### Which pressure brings Be (hcp) to the wanted volume per atom

To find the pressure at which the volume per atom of Be (hcp) comes to 7.38 Å³ (within 0.04 Å³), I did a series of PET-OMAD-S calculations with UPET 0.3.1. Only 0, 4, 8, 12 and 16 GPa are available as settings for these runs.

The first run, at 16 GPa, gave 7.00 Å³. With the current value too low, and given that pressure lowers the volume per atom, the sensible next step was 12 GPa. It produced 7.18 Å³. A straight line through the last two runs reaches the target at about 7.6 GPa. The nearest setting available is 8 GPa, which gave 7.37 Å³. Since that falls inside the tolerance, no further runs were needed. In total it took three runs.